### Tuning the mean nearest-neighbour distance of Zn2SiSnO6 (R3) through the biaxial strain in the (0001) plane

We vary the biaxial strain in the (0001) plane for Zn2SiSnO6 (R3). The goal is a mean nearest-neighbour distance of 1.8719 Å, within 0.0020 Å. The calculations use PBEsol in VASP. Settings in between cannot be run. The allowed settings are -1.2, 0, +1.2 and +2.4 %.

We start at 0 %. The result is 1.8755 Å. The last result was too high. The next step follows from the fact that stretching a crystal usually moves its atoms apart. We therefore try -1.2 %. The run gives 1.8668 Å. The settings -1.2 % and 0 % are neighbours. The target of 1.8719 Å lies between their results. Neither result is within the tolerance. The closer one is 0 %, with 1.8755 Å. A straight line between the two results reaches 1.8719 Å at about -0.5 %.